For 8 crystals of space group Cm that contain carbon, the formation energy is computed candidate by candidate with MACE-MPA-0 in MACE until one reaches −0.5021 eV/atom within 0.0300 eV/atom. For each candidate, the volume per atom is available from earlier calculations and is given in the table below.

\begin{tabular}{lr}
\hline
candidate & volume per atom (Å³) \\
\hline
Hf2Ta3WC6 & 11.444 \\
Ta3Nb4VC8 & 11.477 \\
Ge4Sn3C3 & 18.601 \\
Hf2Ta3CrC6 & 11.216 \\
Hf2Ta3MoC6 & 11.484 \\
TaNb3V2C3 & 13.083 \\
Si11C & 18.754 \\
ZrCrCN & 10.314 \\
\hline
\end{tabular}

Among crystals of space group Cm that contain carbon, previous calculations indicate that those with a larger volume per atom mostly have a higher formation energy, which is used to select the next candidate.

The first candidate, Ge4Sn3C3, gives a formation energy of 0.5710 eV/atom. This is above the target, so the next candidate has a smaller volume per atom: Hf2Ta3CrC6, with a volume per atom of 11.216 Å³. It gives −0.6388 eV/atom. A linear estimate in volume per atom gives about 12.050 Å³. The best match left is Hf2Ta3MoC6 (11.484 Å³), with −0.6852 eV/atom. Hf2Ta3MoC6 departs from the assumed trend, so factors other than volume per atom also contribute. The search continues. Since the value lies below the target, we choose TaNb3V2C3, a crystal with a larger volume per atom (13.083 Å³). It returns −0.5024 eV/atom. The crystal therefore matches the target of −0.5021 eV/atom within tolerance, after four runs.